Aim: a crystal among 12 films that contain copper with a surface energy of 1.29 J/m², within 0.03 J/m². Method: EAM in LAMMPS, one candidate at a time.

Earlier calculations give the following mean nearest-neighbour distance for the candidates.

| candidate | crystal structure | film | mean nearest-neighbour distance (Å) |
|---|---|---|---|
| AlCu3(001) | Pmmn | 9.0 Å | 2.507 |
| Co3Cu(111) | Cu3Au type | 8.2 Å | 2.493 |
| Co2Ni3Cu2(11-20) | R3m | 6.2 Å | 2.473 |
| Fe2CoCu(110) | Pmmm | 8.3 Å | 2.488 |
| Zr2Cu(001) | I4/mmm | 22.1 Å | 2.806 |
| Ni2Cu3(001) | Immm | 19.0 Å | 2.503 |
| Al3Cu2(101) | I4/mmm | 5.4 Å | 2.523 |
| Al7Cu(010) | Cmmm | 11.5 Å | 2.640 |
| Cu5Au(001) | P2/m | 6.4 Å | 2.568 |
| Al3Cu4(100) | C2/m | 12.7 Å | 2.555 |
| CoNiCu(11-20) | P3m1 | 6.3 Å | 2.471 |
| FeCu(11-20) | R-3m | 6.2 Å | 2.498 |

Earlier results for films that contain copper show that those with a larger mean nearest-neighbour distance mostly have a lower surface energy. I use this to guide the choice of the next candidate.

My first calculation is for Co3Cu(111). It gives 1.84 J/m². The last value is too high. I continue with Cu5Au(001), whose mean nearest-neighbour distance of 2.568 Å is larger, and get 1.31 J/m². At 1.31 J/m², Cu5Au(001) meets the target of 1.29 J/m². I needed two runs.